The question is at which biaxial strain in the (11-20) plane the in-plane stress of LiO (P6_3/mmc) comes to 4.151 GPa, within 0.500 GPa. It is settled by AM05 calculations run in Quantum ESPRESSO 7.5. The settings open to us are limited to -3, -1.5, +1.5 and +3 %.

Run one is at -3 % and gives -5.720 GPa. Next run: -1.5 %, chosen because the value is too low and more stretching needs more tensile stress. It gives -2.664 GPa.

Drawing a straight line through the last two results puts the target near +1.8 %. Next run at +1.5 %, the nearest available, gives 2.244 GPa. A straight line through the last two runs reaches the target at about +2.7 %. The nearest available setting is +3 %, which gives 4.050 GPa. This is within the tolerance, so the search ends.